### Finding the biaxial strain in the (111) plane that gives SrTiO3 (cubic perovskite) a chosen band gap

The aim is to find the biaxial strain in the (111) plane at which SrTiO3 (cubic perovskite) has a band gap of 4.001 eV, to within 0.007 eV. Each trial setting is calculated with PBE0 using VASP 6.6.1. The crystal structures used here had been relaxed beforehand with PBEsol. Runs are available at -0.75, 0, +0.75 and +1.5 % and at no other settings.

The first run, at -0.75 %, gives 4.068 eV. With the first run at a limit of the range and its value too high, the remaining choices all lie on one side. The run at 0 % yields 4.067 eV.

The change was in the right direction but too small. Going further, to +1.5 %, gives 3.925 eV. A straight line through the last two runs reaches the target at about +0.70 %. The nearest available setting is +0.75 %, which gives 3.997 eV. With this result inside the tolerance, we stop after four runs.